# The substitution energy of point defects in crystals that contain titanium and the choice of a crystal

The question is which of 10 point defects in crystals that contain titanium has a substitution energy of 2.30 eV, within 0.09 eV. The substitution energy is calculated with r2SCAN in the unnamed code, one candidate at a time. For each candidate the distance to the site's neighbours is known from earlier calculations and appears in the following table.

| candidate | crystal structure | defect | mean distance to neighbours (Å) |
|---|---|---|---|
| HfTiCN | R3m | Mo-doped, cell of 28 atoms | 2.2444 |
| Ti3In3Ir2 | P-62m | Mo-doped, cell of 24 atoms | 2.8931 |
| TiSi | Cmmm | Ta-doped, cell of 32 atoms | 2.7678 |
| ZrTiSi4 | Amm2 | Hf-doped, cell of 30 atoms | 2.7359 |
| TiMoN2 | C2/m | W-doped, cell of 32 atoms | 2.1302 |
| Y3Ti3Al2C2 | P4mm | In-doped, cell of 30 atoms | 3.1896 |
| ThTiB4 | Cmmm | Lu-doped, cell of 24 atoms | 2.8723 |
| Ti4O5 | I4/m | N-doped, cell of 36 atoms | 2.0324 |
| TiO2 | I4_1/amd | Au-doped, cell of 30 atoms | 2.0467 |
| TiTa2Si2 | P4/mbm | Ge-doped, cell of 30 atoms | 2.6286 |

Since earlier results for point defects in crystals that contain titanium mostly pair a larger distance to the site's neighbours with a lower substitution energy, the search is steered accordingly. For Ta-doped TiSi, the first candidate, the substitution energy comes out as 0.63 eV. Since the result is too low, Ge-doped TiTa2Si2 is taken next, with its smaller distance to the site's neighbours of 2.6286 Å. It gives 0.66 eV. This result is too low, so a crystal with a smaller distance to the site's neighbours is taken next: Mo-doped HfTiCN, with a distance to the site's neighbours of 2.2444 Å. It gives 2.36 eV. This crystal is therefore the one sought, found after three runs.